**Which strain along [1-100] under uniaxial stress gives the target uniaxial stress in SnS2 (R-3m)**

Runs in Quantum ESPRESSO 7.5 with rev-vdW-DF2 are used to find the strain along [1-100] under uniaxial stress at which the uniaxial stress of SnS2 (R-3m) comes to -2.72 GPa, to within 0.30 GPa. The available settings are -2.4, -1.2, +1.2 and +2.4 %, and no others.

Starting at -1.2 %, the value comes out at -1.32 GPa.

The value so far is too high. Since more stretching needs more tensile stress, the next setting is -2.4 %, on the side this points to. It gives -2.70 GPa.

The result is within the tolerance. The search is complete after two runs.